**Strain along [100] under uniaxial stress needed to reach a target uniaxial stress in MnCuO2 (P-1)**

The task is to find the strain along [100] under uniaxial stress at which MnCuO2 (P-1) has a uniaxial stress of −1.1 GPa, to within 0.2 GPa. The calculations use r2SCAN in VASP. The data set covers the settings -1, -0.5, +0.5 and +1 % and no others.

The first run, at +0.5 %, gives 1.1 GPa. The value so far is too high. Since more stretching needs more tensile stress, the next setting to try is −1 %, which gives −2.2 GPa. A straight line through the last two runs reaches the target at about −0.50 %. The nearest available setting is −0.5 %, which gives −1.1 GPa. That result is close enough to the target of −1.1 GPa, and no further runs are needed.